The biaxial strain in the (110) plane at which TiO2 (rutile) reaches a desired minimum direct gap

We look for the biaxial strain in the (110) plane that brings the minimum direct gap of TiO2 (rutile) to 1.765 eV, within 0.005 eV, using PBEsol calculations in GPAW 26.7.0. We take the structures as relaxed with PBE and do not relax them again. We can compute the crystal only at -1.2, 0, +1.2 and +2.4 %.

The first run, at 0 %, gives 1.830 eV. Too high. To find the direction, we add a run at -1.2 % and obtain 1.861 eV. Drawing a straight line through the two latest points puts the target near +2.5 %. At +2.4 %, the nearest setting we can use, the value is 1.765 eV. With 1.765 eV at +2.4 %, the search reaches its goal of 1.765 eV after three runs.